Which pressure brings the lattice parameter a of Zn2Cd4TeS5 (P3m1) to 4.1433 Å, within 0.0020 Å, can be answered with PBE calculations in VASP 6.6.1, and that is what was done here. Keep in mind that the available settings are limited to 0, 0.5, 1 and 2 GPa.

The first run, at 0 GPa, gives 4.1692 Å.

Because pressure usually shortens the lattice parameters, a result that is too high points toward 1 GPa. Running that setting gives 4.1434 Å.

This is close enough to the target of 4.1433 Å, and the search ends after two runs.